A search over the biaxial strain in the (001) plane for a given volume per atom of SiSe2 (C2)

We wanted to find the biaxial strain in the (001) plane at which the volume per atom of SiSe2 (C2) came to 30.94 Å³, within 0.10 Å³, and answered this with PBEsol calculations in VASP. Only -2, -1, 0, +1 and +2 % were open to calculation, so the answer had to be chosen from among these values.

The search started with a run at 0 %, which gave 30.66 Å³. Given a value that was too low, and given that stretching a crystal usually gives it more volume, the search moved to +1 %. The calculation returned 31.14 Å³. Between 0 % and +1 % there were no further settings to try. The target, 30.94 Å³, lay between their results, and both missed it by more than the tolerance. The closest result was 31.14 Å³, from +1 %. A linear interpolation reached the target at about +0.6 %.